Searching crystals that contain lutetium for a wanted volume per atom

The search runs over 11 crystals that contain lutetium. The target volume per atom is 33.582 Å³, within 0.800 Å³. One candidate at a time gets a PBE calculation in the unnamed code.

The mean atomic mass is available for all candidates. Here are the values:

```
candidate  structure  mean atomic mass (u)
LuTi3F         Pm-3m                 67.51
LuAg3O3         P3m1                 78.08
LuBe3          Fm-3m                 50.50
La3LuO2       I4/mmm                103.95
LuYO           P-3m1                 93.29
Lu2ScN3        P-6m2                 72.82
La2LuAs3      I4/mmm                112.93
LuZrBr6        P-62m                 93.20
Lu3AlAs4       Pm-3m                106.45
Lu3Pt2        P6/mmm                183.01
LuPdO2        P6/mmm                 78.35
```

Here is a rule of thumb for crystals that contain lutetium. When the mean atomic mass is higher, the volume per atom is mostly larger, too. Earlier results support this, and we use it to choose.

We start with Lu3AlAs4. The result is 22.482 Å³. Too low. We move to La2LuAs3, whose mean atomic mass is higher at 112.93 u. That gives 27.657 Å³. Below target. We go to Lu3Pt2, with its higher mean atomic mass of 183.01 u, and get 34.803 Å³. Look at the window first. By our rule and the results, the mean atomic mass we want sits between 112.93 u and 183.01 u. Now look at what is left to try. Nothing untried lands between those two values. The nearest result came from Lu3Pt2, with 34.803 Å³.